Sought here is the pressure at which TiWN2 (R-3m) attains a density of 11.708 g/cm³, within 0.020 g/cm³, as calculated with PET-OMAD-S in UPET. Only the following settings are available for the runs: 0, 4, 8 and 16 GPa.

The search begins at 8 GPa, which gives 11.475 g/cm³.

Because pressure raises the density, a value that is too low calls for a move toward 16 GPa. The run there gives 11.707 g/cm³. The target of 11.708 g/cm³ is met within the tolerance, and no further runs are needed.